At what biaxial strain in the (001) plane does the volume per atom of LiTi2O4 (spinel) come to 11.21 Å³, give or take 0.02 Å³? This search answers the question with PBE calculations run in Quantum ESPRESSO. Runs are available at 0, +1.5, +3 and +4.5 % and at no other settings.

Starting at +1.5 %, we get a result of 10.90 Å³. The value obtained so far is too low. Since stretching a crystal usually gives it more volume, the next run uses +3 %, which gives 11.06 Å³.

Fitting a straight line through the last two runs, we expect the target near +4.4 %. The closest setting available is +4.5 %, and there the result is 11.21 Å³. The result is close enough to the target of 11.21 Å³, and no further runs are needed.